The task is to find, among 13 crystals that contain gallium, one whose effective electron mass is 0.21 mₑ to within 0.01 mₑ. Each candidate is calculated separately with optB88-vdW in SIESTA 5.4.2. All crystal structures had first been relaxed with PBE, and the calculations start from these. From earlier calculations we know the band gap of each candidate. These values are collected below.

\begin{tabular}{lrr}
\hline
candidate & structure & band gap (eV) \\
\hline
Ga2O3 & C2/m & 1.9 \\
Sc2GaInO6 & R32 & 3.0 \\
AlGaIn4P6 & Pm & 0.8 \\
GaInP2 & P3m1 & 0.6 \\
Ga4InN5 & R3m & 0.6 \\
AlGa2In3P6 & Pm & 1.0 \\
AlGa3In2P6 & Pm & 1.1 \\
AlGaInP3 & Imm2 & 1.4 \\
Al5GaN6 & P31m & 3.8 \\
AlGa2BN4 & Pm & 2.9 \\
ScAl2Ga3N6 & Cm & 2.8 \\
YScGa2N4 & R3m & 0.7 \\
AlGaInAs3 & Imm2 & 0.3 \\
\hline
\end{tabular}

In crystals that contain gallium, as earlier results show, the effective electron mass is mostly larger where the band gap is larger. This points to which candidate to take. First, AlGaInAs3 is calculated. The result is 0.03 mₑ. This is too low, so the next candidate should have a larger band gap: Ga2O3, with 1.9 eV. It gives 0.21 mₑ. This crystal meets the target of 0.21 mₑ within the tolerance, so it is the one we wanted.